At which biaxial strain in its plane does the band gap of Ge2Sn2Se5S3 (single layer) reach 0.47 eV, within 0.01 eV? PBEsol calculations in VASP 6.6.1 answer this. Calculations are limited to the settings -2.4, -1.2, 0, +1.2 and +2.4 %.

The run at 0 % comes first and returns 0.35 eV.

The value falls short of the target. To find the direction, a second run is made at -1.2 %. It gives 0.28 eV.

A linear estimate based on the last two runs gives about +2.1 %. The closest setting available is +2.4 %, with 0.48 eV.

The result is close enough to 0.47 eV, and the search ends here.